Which of 16 crystals of space group Pmmn has a maximum zone-centre phonon frequency without LO shift of 142 cm⁻¹, within 20 cm⁻¹? To find out, the maximum zone-centre phonon frequency without LO shift is calculated for one candidate at a time with MACE-MPA-0 in MACE 0.3.16. The mean atomic mass is already known for every candidate, and the table below lists it.

```
candidate  mean atomic mass (u)
VPd4Si                    84.12
Ag3Sn                    110.58
HfVN2                     64.36
InPtSn                   142.87
Nb2O5                     37.97
Sn2SeS                    87.11
HfNbN2                    74.85
CaZnO2                    34.36
Cu3Sn                     77.34
HfNb3C4                   63.16
Hg2SeS                   128.05
TiNi2Ge                   59.47
Nb2SiC                    56.48
HfPd4Si                  105.38
Ti2SiC                    33.96
TiTaC2                    63.21
```

Among crystals of space group Pmmn, a higher mean atomic mass has mostly gone together with a lower maximum zone-centre phonon frequency without LO shift in earlier results, and the search uses this to decide which candidate to try.

1. Our first calculation is for CaZnO2, and it returns a maximum zone-centre phonon frequency without LO shift of 476 cm⁻¹.
2. Since the value lies above the target, we turn to a crystal with a higher mean atomic mass, namely Cu3Sn with 77.34 u, and obtain 195 cm⁻¹.
3. A linear estimate from the last two results places the target at a mean atomic mass of roughly 85.45 u. Among those left, VPd4Si, with 84.12 u, is nearest, and its result is 282 cm⁻¹.
4. VPd4Si brings the value further from the target, contrary to the guide. The mean atomic mass is therefore not all that counts, and the search continues. Being above the target, the result points toward a higher mean atomic mass, so we calculate HfPd4Si (105.38 u) and find 289 cm⁻¹.
5. With HfPd4Si, the value moved away from the target rather than toward it. This shows that the mean atomic mass is not the only factor, and the search goes on. Being above the target, the result points toward a higher mean atomic mass, so we calculate Hg2SeS (128.05 u) and find 192 cm⁻¹.
6. If the last two results are joined by a straight line, the target falls at a mean atomic mass of about 139.74 u. The nearest candidate still available is InPtSn, at 142.87 u, with a result of 154 cm⁻¹.

With that, the search is over, since this crystal matches the target within the tolerance after six runs.